# The strain along [010] under uniaxial stress at which CsSc3Au2Te6 (C2/m) reaches a target transverse strain

The task: find the strain along [010] under uniaxial stress at which CsSc3Au2Te6 (C2/m) has a transverse strain of -0.36 %, to within 0.03 %. We compute with LDA in VASP. The set of possible settings consists of -1.5, -0.75, +0.75 and +1.5 % and nothing in between.

At -1.5 %, the first calculation yields 0.34 %.

The current result is too high. We use the fact that a crystal that is stretched in one direction usually shrinks across it and choose -0.75 % as the next setting. This run gives 0.17 %.

Through the last two results, a straight line hits the target near +1.59 %. At +1.5 %, the nearest setting we can use, we get -0.34 %.

With this run the target -0.36 % is met within the tolerance. The search is complete after three runs.

Here are all the runs from the steps above, listed in the order in which they run.

| strain (%) | transverse strain (%) |
|---|---|
| -1.5 | 0.34 |
| -0.75 | 0.17 |
| 1.5 | -0.34 |